# On the choice of strain along [100] under uniaxial stress that gives CuF2 (Pbca) a desired transverse strain

For CuF2 (Pbca), the aim is to find the strain along [100] under uniaxial stress at which the transverse strain comes to -0.416 % within 0.040 %. Calculations with rVV10, carried out in the unnamed plane-wave code, settle the matter. The calculations, however, can be carried out only at the settings -1, -0.5, +0.5 and +1 %, and the answer must therefore be sought among these values.

We begin at -0.5 %, where the calculation gives 0.220 %. It is known that a crystal that is stretched in one direction usually shrinks across it. With the current value too high, this fixes the side on which the search must continue, and the run with +1 % returned -0.435 %. That is close enough to -0.416 %, so no further run is needed. An interpolation between the runs places the point of exactly -0.416 % at about +0.956 %.